## Finding the right effective hole mass among crystals of space group R3m

Goal: find which of 12 crystals of space group R3m has an effective hole mass of 0.65 mₑ, within 0.02 mₑ. We calculate the effective hole mass one candidate at a time with PBE in VASP.

The table below gives the minimum direct gap of each candidate, taken from earlier calculations.

| candidate | minimum direct gap (eV) |
|---|---|
| Zn5Te2Se2S | 0.39 |
| Sc4InN5 | 1.80 |
| Si13Ge | 1.34 |
| GeSnN2 | 1.51 |
| Mg4Te2SeS | 1.55 |
| Al4In3As3P4 | 0.77 |
| Ti2AlPd2P | 0.57 |
| Ga3B2P5 | 0.91 |
| Mg4TeSeS2 | 1.34 |
| Al2In2AsP3 | 1.23 |
| AlGaIn2P4 | 0.82 |
| Al4GaAs4P | 1.25 |

Earlier work on crystals of space group R3m suggests a rule of thumb: where the minimum direct gap is larger, the effective hole mass is mostly larger too. We follow it here. Starting with Zn5Te2Se2S: 0.20 mₑ. Too low, so we chose Al2In2AsP3, with a larger minimum direct gap of 1.23 eV. It gives 0.21 mₑ. Below target. Next is Mg4Te2SeS, with a larger minimum direct gap (1.55 eV). Result: 0.50 mₑ. A straight line through the last two results puts the target at a minimum direct gap of about 1.72 eV. Of those left, Sc4InN5 (1.80 eV) is closest, and it gives 0.64 mₑ. That matches 0.65 mₑ within the tolerance, so this is our crystal.